Using revPBE in PySCF 2.15.1, the effective electron mass is calculated for candidates from 11 crystals of four elements in turn until one lies within 0.020 mₑ of 0.093 mₑ. Geometries come from a prior relaxation with PBE. For each candidate, the band gap from earlier calculations is given below.

\begin{tabular}{lrr}
\hline
candidate & structure & band gap (eV) \\
\hline
ScAl2InN4 & P3m1 & 1.7 \\
YScGaN3 & P3m1 & 0.9 \\
ScGaInN3 & P3m1 & 1.0 \\
Tl9Sb2AsS9 & P3m1 & 1.6 \\
Cd6Te2SeS3 & P31m & 0.4 \\
Ca4SeCI2 & C2/m & 1.0 \\
Na6IBrO2 & P4/mmm & 2.0 \\
YAl2InN4 & P3m1 & 1.5 \\
TaAu3Se3S & R3m & 0.4 \\
Al2GaInP4 & P-4m2 & 1.7 \\
Cd6TeSe2S3 & P31m & 0.6 \\
\hline
\end{tabular}

Among crystals of four elements, a larger band gap has mostly gone with a larger effective electron mass in earlier results. The choice of candidates follows this trend.

Starting with ScAl2InN4, the result is 0.287 mₑ. Above target. Next is ScGaInN3, chosen for its smaller band gap (1.0 eV), with the result 0.154 mₑ. Joining the two most recent results by a straight line indicates a band gap of about 0.7 eV. Among those left, Cd6TeSe2S3 (0.6 eV) lies nearest and gives 0.091 mₑ. This is within the tolerance. The search ends after three runs with this crystal.